Dependence of the lattice parameter c of In2Cu2Se3S (C2) on the share of Se replaced by Te

At what share of Se replaced by Te does the lattice parameter c of In2Cu2Se3S (C2) come to 5.937 Å, within 0.020 Å? To find out, calculations were run with PET-MAD-S 1.6 in UPET. Calculations are available only at the settings 0, 33.3, 66.7 and 100 %.

The search begins at 0 %, where the result is 5.724 Å.

The result of the first run, made at an end of the range, is too low. Only settings on one side are left, and 66.7 % comes next, giving 5.936 Å. The result falls within the tolerance, which ends the search after two runs.